## Which of the crystals that contain zirconium has the wanted electronic permittivity

Which of 12 crystals that contain zirconium has an electronic permittivity of 4.34, within 0.20? We calculate the electronic permittivity one candidate at a time with PBE+D3(BJ) in VASP 6.6.1.

Earlier calculations give the minimum direct gap of each candidate, as the following table lists.

```
candidate  structure  minimum direct gap (eV)
ZrAsBr          P3m1                    1.598
ZrHfI4Cl4         P2                    1.941
ZrCl4           P2/c                    3.612
Zr2BrN2Cl       Pmm2                    1.826
ZrSn2S6        P-3m1                    1.460
ZrHfCl4F4         P2                    4.014
ZrNCl           R-3m                    2.140
ZrSnCl8           P2                    2.416
ZrHfCl8           P2                    3.606
ZrBrN           Pmmn                    1.810
ZrNCl           Pmmn                    1.841
ZrTiCl8           P2                    2.509
```

For crystals that contain zirconium, earlier results link a larger minimum direct gap mostly to a lower electronic permittivity. We pick candidates with this in mind.

We start with ZrSnCl8, which gives 3.43. Since the value is too low, we choose ZrHfI4Cl4, with a smaller minimum direct gap of 1.941 eV, and obtain 4.28. That matches the target 4.34 within the tolerance, and the search stops at this crystal after two runs.